The strain along [010] under uniaxial stress is to be found at which FeS2 (Pnnm) has a mean nearest-neighbour distance of 2.2105 Å, within 0.0020 Å. Calculations are done with TPSS in VASP. Calculations are possible at -1.2, 0, +1.2 and +2.4 % and at no other setting.

At 0 %, the first result is 2.2303 Å. So far the result is too high. It is known that stretching a crystal usually moves its atoms apart. The next setting was therefore -1.2 %, which gave 2.2111 Å. With this, the target of 2.2105 Å is matched within the tolerance. The search ends here.